### Search over biaxial strain in the (10-10) plane for a chosen band gap of ZnTe (P6_422)

Calculations with PBEsol in Quantum ESPRESSO were used to find at which biaxial strain in the (10-10) plane the band gap of ZnTe (P6_422) came to 0.395 eV, within 0.009 eV. The runs were restricted to the following settings: -3, -2, -1 and 0 %.

A first calculation at −3 % yielded 0.377 eV. The value from the first run was too low, and that run had already used a setting at the limit of the range. This left settings on one side only. The run with −2 % gave 0.423 eV. The search ended without a matching setting. Between −3 % and −2 %, which were adjacent, the results bracketed 0.395 eV without either lying within the tolerance. The nearest value, 0.377 eV, belonged to −3 %. A straight line through both results crossed 0.395 eV near −2.6 %.